This memo reports a search for the biaxial strain in the (0001) plane at which CrMoCN (P3m1) has a density of 6.51 g/cm³, to within 0.01 g/cm³. All runs use PBEsol in the unnamed plane-wave code. Only the following settings can be checked: -2, -1, 0, +1 and +2 %.

Starting at -1 % yields 6.70 g/cm³. So far the value is too high, and stretching a crystal usually lowers its density. On that basis 0 % is next. Outcome: 6.63 g/cm³. Drawing a straight line through the last two results puts the target near +1.7 %. At +2 %, the nearest setting available, the result is 6.51 g/cm³. Since this is within tolerance, the search ends after three runs.